Li2Te (antifluorite): finding the share of Te replaced by As that gives a chosen lattice parameter a

For Li2Te (antifluorite) I wanted the share of Te replaced by As at which the lattice parameter a reaches 6.417 Å, within 0.006 Å. I searched for it with PBEsol calculations in GPAW. Runs can be done at 0, 6.25, 12.5 and 25 % and at no other setting.

My first run was at 0 %. It gave 6.468 Å. My first run used a setting at one end of the available range, and its value was already too high. That left only the settings on one side, so I ran 6.25 % next, which gave 6.439 Å. Following a straight line through the last two runs leads to about 11.0 %. The nearest available setting, 12.5 %, gave 6.413 Å. Since this lies within the tolerance, no further runs were needed. The search took three runs in total.